# The electron affinity of films that contain fluorine: a screening for a specified value

This search aims to identify, among 10 films that contain fluorine, one whose electron affinity equals 1.120 eV within 0.100 eV. The electron affinity of each candidate is computed individually with PBE in VASP.

The table below lists the band gap of each candidate, as obtained in earlier calculations.

| candidate | crystal structure | film | band gap (eV) |
|---|---|---|---|
| BaF2(111) | fluorite | 10.9 Å | 6.067 |
| LaOF(110) | half-Heusler | 6.1 Å | 3.334 |
| BaSrCl2F2(110) | Imma | 8.6 Å | 5.104 |
| KCaCO3F(11-20) | P-6m2 | 5.2 Å | 3.839 |
| LiAgF2(110) | I-42d | 9.2 Å | 1.874 |
| Mg3Br4F2(100) | I4/mmm | 3.9 Å | 2.425 |
| SnF2(001) | P4_12_12 | 15.0 Å | 3.037 |
| Cs2PdI2F4(100) | C2/m | 8.8 Å | 1.249 |
| Al4As3F3(010) | Cm | 7.9 Å | 1.871 |
| SrZnPF(100) | – | 8 Å, Zn at the surface | 1.303 |

Among films that contain fluorine, earlier results indicate that a larger band gap mostly goes with a smaller electron affinity. The search uses this as a guide. The first candidate is SrZnPF(100), with a calculated electron affinity of 2.564 eV. Because the result lies above the target, the choice falls on a crystal with a larger band gap, namely SnF2(001) (3.037 eV). The calculated value is 2.752 eV. With SnF2(001), the search moved away from the target rather than toward it, in contradiction to the rule of thumb. Evidently more than the band gap is involved. The search is carried on from here. As the value is too high, a candidate with a larger band gap is selected, namely BaSrCl2F2(110), with 5.104 eV. Its result is 1.369 eV. The result lies above the target. Moving to a larger band gap, the next candidate is BaF2(111) (6.067 eV), which gives 1.183 eV. With this result inside the tolerance, the search identifies this crystal as the one sought.